The aim is to find the biaxial strain in the (001) plane at which the volume per atom of GaInCu2S4 (I-4) reaches 20.44 Å³, to within 0.02 Å³. Calculations with PBE in VASP 6.6.1 are used for this. Runs can be performed only at -1.5, -1, -0.5 and 0 %.

At 0 %, the first result is 20.49 Å³.

-0.5 % is chosen next because the value is too high and stretching a crystal usually gives it more volume. It gives 20.41 Å³. The search ends without a match. The target of 20.44 Å³ falls between the results for neighbouring settings -0.5 % and 0 %, yet both miss the tolerance. -0.5 % comes closest, with 20.41 Å³, and linear interpolation puts the target near -0.31 %.